I want the strain along [001] under uniaxial stress at which HfN (rock salt) has a mean nearest-neighbour distance of 2.248 Å, to within 0.001 Å. The runs are PBEsol calculations in Quantum ESPRESSO. The settings available to me are 0, +1, +2 and +3 %, and no others.

Starting point: +3 %, giving 2.239 Å. The first run already sat at an end of the available settings and gave a value that is too low. Only one direction is left to try. I took +2 %, which gives 2.242 Å. A straight line through the last two runs reaches the target at about 0.0 %. The nearest available setting is 0 %, which gives 2.248 Å. Close enough to 2.248 Å. I stop the search after three runs.